Using PBEsol in VASP, I look for the biaxial strain in its plane at which BiSbI6 (single layer) reaches an ionisation energy of 6.178 eV, within 0.004 eV. I can run calculations only at the following settings: -0.8, 0, +0.8 and +1.6 %.

Starting at 0 %, I get 6.207 eV. Too high so far. I probe −0.8 % to see which way the value moves, and obtain 6.179 eV. It matches the target of 6.178 eV within the tolerance. Search complete.